# Which of the crystals of space group C2/m that contain nitrogen has the wanted mean nearest-neighbour distance

Which of 10 crystals of space group C2/m that contain nitrogen gives a mean nearest-neighbour distance of 2.1594 Å? We accept results within 0.0050 Å. Calculations use PBEsol in the unnamed code, one candidate at a time. Each candidate comes with a known mean atomic mass, shown here.

```json
[
  {"candidate": "Ca3Zr2HfN6", "mean atomic mass (u)": 47},
  {"candidate": "Sc6InN7", "mean atomic mass (u)": 34},
  {"candidate": "Sc3AlN4", "mean atomic mass (u)": 27},
  {"candidate": "Sc6GaN7", "mean atomic mass (u)": 31},
  {"candidate": "YIn4N5", "mean atomic mass (u)": 62},
  {"candidate": "Zn2CdC3N6", "mean atomic mass (u)": 30},
  {"candidate": "LuYSc8Ga2N12", "mean atomic mass (u)": 39},
  {"candidate": "Sc6AlN7", "mean atomic mass (u)": 28},
  {"candidate": "Zr3HfN4", "mean atomic mass (u)": 64},
  {"candidate": "Sc4AlInN6", "mean atomic mass (u)": 34}
]
```

Earlier results for crystals of space group C2/m that contain nitrogen show a trend. Those with a higher mean atomic mass mostly have a larger mean nearest-neighbour distance. We use this to guide the choice. First up is Sc6GaN7, with a mean nearest-neighbour distance of 2.2039 Å. The result is above the target. The next candidate should have a lower mean atomic mass. We take Sc6AlN7, whose mean atomic mass is 28 u, and get 2.1841 Å. This is too high. So we pick a crystal with a lower mean atomic mass: Sc3AlN4, at 27 u. It gives 2.1568 Å. This crystal meets the target of 2.1594 Å within the tolerance. We stop here, after three runs.